Finding a wanted minimum direct gap among crystals of space group P3m1

Among 10 crystals of space group P3m1, one is sought whose minimum direct gap equals 1.67 eV within 0.07 eV. Each candidate is calculated in turn with PBEsol in VASP 6.6.1.

The mean atomic mass of each candidate is already known and is listed in the table below.

| candidate | mean atomic mass (u) |
|---|---|
| LaYAl2O6 | 38 |
| MgBeCdS3 | 40 |
| ZrSi7C8 | 24 |
| BeCd3Se2S2 | 71 |
| Zn3HgTe4 | 113 |
| Zn2CdTeS2 | 72 |
| ScInBN3 | 35 |
| Zn5PbTe6 | 108 |
| LaYGa2O6 | 46 |
| CaZnHgTe3 | 115 |

For crystals of space group P3m1, earlier results show a general trend: where the mean atomic mass is higher, the minimum direct gap is mostly smaller. This trend guides the choice.

Starting with BeCd3Se2S2, the search obtains a minimum direct gap of 0.84 eV. The value falls short of the target. The next choice is LaYAl2O6, which has a lower mean atomic mass of 38 u, and the calculation gives 2.84 eV. This is too high, so the next candidate should have a higher mean atomic mass: LaYGa2O6, with 46 u. It gives 1.44 eV. Drawing a straight line through the two most recent results points to a mean atomic mass near 45 u. Among the crystals left, MgBeCdS3, at 40 u, is nearest, and its result is 2.07 eV. The search ended without a match. Judging from the results so far and the rule that guided the search, the sought crystal should have a mean atomic mass between 40 u and 46 u, but none of the untried candidates falls in that range. The closest result, 1.44 eV, belonged to LaYGa2O6.